Goal: find the thickness of a film with (010) faces at which the minimum direct gap of Mg4TeSe3 (Cm) reaches 3.561 eV, within 0.006 eV. Calculations with HSE06+D3(BJ) in VASP 6.6.1. All structures were relaxed with PBEsol before these calculations. The grid of settings is fixed at 4.3, 6.5, 8.6 and 10.8 Å, so every run has to use one of these.

First run at 4.3 Å gives 3.884 eV.

Run one sat at the edge of the available settings and came out too high. With one side left to search, 6.5 Å is next. Result: 3.565 eV. This is within tolerance of the target, so the search ends.